**Finding the biaxial strain in the (001) plane that gives Ag2Te (P2_1/c) the wanted density**

The question here is at which biaxial strain in the (001) plane the density of Ag2Te (P2_1/c) reaches 8.817 g/cm³, within 0.010 g/cm³. I answer it with calculations using PBEsol in the unnamed code. The setup allows runs at -1.5, -0.75, 0, +0.75 and +1.5 %, with no settings in between or beyond these.

The first run, at 0 %, gives 8.708 g/cm³. So far the result is too low. It is known that stretching a crystal usually lowers its density. That points to -1.5 % as the next setting, and it gives 8.818 g/cm³. The result is within the tolerance, so no further runs are needed. The search took two runs in total. To reach exactly 8.817 g/cm³, the interpolation between runs suggests about -1.486 %.